## Finding a crystal with a given ionisation energy among films with (001) faces

Suppose we want a crystal with an ionisation energy of 5.384 eV, give or take 0.200 eV, among 12 films with (001) faces. We calculate the ionisation energy of the candidates one by one with SCAN, using VASP 6.6.1. The structures themselves come from an earlier relaxation with r2SCAN, not from the method used for the properties.

We begin with what earlier calculations tell us: the band gap of every candidate, shown in the table below.

| candidate | crystal structure | film | band gap (eV) |
|---|---|---|---|
| Cs3HF2(001) | Immm | 19.2 Å | 2.7 |
| RbF(001) | rock salt | 14.4 Å | 5.7 |
| CuAgCl2(001) | – | 11 Å, Cu at the surface | 0.8 |
| BaTeO3(001) | P2_1/m | 20.3 Å | 3.0 |
| AgCl(001) | – | 11 Å, Ag at the surface | 1.5 |
| BaO(001) | rock salt | 8.2 Å | 2.4 |
| MgZnO2(001) | I4_1/amd | 10.6 Å | 1.9 |
| TaAlO4(001) | P2/c | 9.8 Å | 3.4 |
| Ta2O5(001) | C2/c | 8.0 Å | 3.4 |
| MgGeO2(001) | Pnma | 5.0 Å | 3.3 |
| SiGeO4(001) | C2 | 19.0 Å | 3.6 |
| ZrTiO4(001) | P2_1 | 15.3 Å | 2.8 |

A useful guide here comes from earlier results for films with (001) faces. In these, a larger band gap is mostly found together with a higher ionisation energy, and we chose candidates accordingly.

1. Our first choice is MgGeO2(001), with a calculated ionisation energy of 6.229 eV.
2. That lies above the target, so we move to Cs3HF2(001), which has a smaller band gap of 2.7 eV. The calculation gives 3.002 eV.
3. From a linear estimate based on the last two results, a band gap of about 3.1 eV should reach the target. The best match left is BaTeO3(001), at 3.0 eV, which gives 5.300 eV.

The crystal BaTeO3(001) meets the target with 5.300 eV, after three runs.